**Selecting from crystals of space group P3m1 on the basis of Debye temperature**

Using UPET 0.3.1 at the PET-MAD-S 1.6 level, we calculate the Debye temperature of 15 crystals of space group P3m1 one at a time until a value of 285.28 K, within 20.00 K, is found.

Previously computed values of the mean nearest-neighbour distance are collected for all candidates in the following table.

| candidate | mean nearest-neighbour distance (Å) |
|---|---|
| Zn6TeSe3S2 | 2.4125 |
| Si5C | 2.1248 |
| NbVCN | 2.1228 |
| ZrZnN2 | 2.0307 |
| Ga3In2AuSb6 | 2.6842 |
| CuAgRhIr | 2.6548 |
| MgCdHgTe3 | 2.8180 |
| CsRbSnF6 | 2.2125 |
| GaIn2As3 | 2.5462 |
| Al3CuAg | 2.5164 |
| ScAlIn2N4 | 2.0369 |
| Zn6Se5S | 2.4221 |
| GaBP2 | 2.0792 |
| HfTiAsC | 2.3313 |
| GaAlSb2 | 2.6659 |

The choice of candidates is guided by the observation, from earlier results for crystals of space group P3m1, that a larger mean nearest-neighbour distance tends to coincide with a lower Debye temperature.

1. The search starts with GaIn2As3, yielding 255.35 K.
2. As this falls short of the target, a crystal with a smaller mean nearest-neighbour distance is chosen next: Zn6Se5S, with 2.4221 Å, which gives 284.62 K.

This crystal therefore meets the criterion of 285.28 K, and the search concludes after two runs.